## Required shear strain between [0001] and [1-100] for a target mean nearest-neighbour distance in Co5CuRu (P-6m2)

Task: find the shear strain between [0001] and [1-100] at which the mean nearest-neighbour distance of Co5CuRu (P-6m2) reaches 2.477 Å, within 0.001 Å. Calculations use SevenNet-l3i5 in SevenNet. The run grid is fixed at 0, +1.2, +2.4 and +3.6 %. Points between these settings cannot be run.

First run, at 0 %: 2.495 Å. Run one was made at an extreme setting and came out too high. That leaves settings on one side only. +1.2 % is next, with a result of 2.486 Å. A straight line through the last two runs reaches the target at about +2.4 %. The nearest available setting is +2.4 %. It gives 2.477 Å. This falls within the tolerance, and the search is done.